We want to know the pressure at which InTe (rock salt) has a mean nearest-neighbour distance of 3.094 Å, to within 0.004 Å. The runs below were done with PBE in VASP. Results can be looked up for the settings 0, 1, 2, 3 and 4 GPa, but not for any intermediate setting.

Starting at 0 GPa, we obtain 3.143 Å. Given that the value is too high and that pressure usually brings the atoms closer together, the appropriate next setting is 1 GPa. It yields 3.119 Å.

Drawing a straight line through the last two results, we expect the target at about 2.0 GPa. The run at 2 GPa, the nearest setting we can use, gives 3.097 Å. That is close enough to the target of 3.094 Å, and the search ends after three runs.